In this example we ask which of 11 crystals that contain barium has a shear modulus of 108.63 GPa, within 4.00 GPa. The shear modulus is calculated for one candidate at a time, using PBEsol in VASP 6.6.1. The table below lists the volume per atom of each candidate, as known from earlier calculations.

```
candidate           structure  volume per atom (Å³)
BaSrH4                 P4/mmm                  18.4
BaCaHf2O6               Fm-3m                  13.9
Ba2ZnWO6                Fm-3m                  13.2
BaSrTaAlO6              F-43m                  12.2
BaNa2                P6_3/mmc                  43.6
BaLiF3       cubic perovskite                  12.4
BaGeO3       cubic perovskite                  12.1
BaMgAg2P2O8             P-3m1                  12.4
Ba2Mg4BiAs3                Cm                  28.1
BaPb3F8                 Pm-3m                  17.6
BaPH                      R3m                  23.5
```

Earlier results for crystals that contain barium show that those with a larger volume per atom mostly have a lower shear modulus. We use this trend to guide our choice.

We begin with BaPH. Its shear modulus comes out as 19.49 GPa.

This is too low, so we next choose a crystal with a smaller volume per atom: BaGeO3, whose volume per atom is 12.1 Å³. It gives 117.39 GPa.

Assuming a straight line through the two most recent points, the target should correspond to a volume per atom of about 13.1 Å³. We therefore calculate Ba2ZnWO6, whose volume per atom of 13.2 Å³ is closest, and obtain 62.71 GPa.

We are below the target, so we look for a smaller volume per atom. The choice falls on BaSrTaAlO6, with 12.2 Å³, which gives 110.52 GPa.

Its value matches the target of 108.63 GPa within the tolerance, so this crystal is the one we sought.